This page records a search for the biaxial strain in the (010) plane that gives W3MoSe8 (Pmm2) a volume per atom of 18.38 Å³, within 0.07 Å³. All runs were made with GFN1-xTB in tblite. Only the settings -2, -1, 0, +1 and +2 % can be used for the runs.

At −1 %, a value of 18.72 Å³ is found in the first run.

It is known that stretching a crystal usually gives it more volume. With the current value too high, the search was therefore moved to −2 %, which gave 18.39 Å³. The result lies close enough to the target, and no further runs are needed. In total, two runs were made.